We want to know at which biaxial strain in the (001) plane the volume per atom of MgZnCd2Te4 (Cm) comes to 34.7 Å³, allowing 0.1 Å³ either way. PBE calculations in Quantum ESPRESSO 7.5 will tell us. You can only run the calculation at the following settings: -2, -1, 0, +1 and +2 %.

Starting at 0 %, we obtain 34.1 Å³.

We move to +2 %, since the value so far is too low and stretching a crystal usually gives it more volume. This run gives 34.7 Å³.

We are within the tolerance now, so the search stops here after two runs.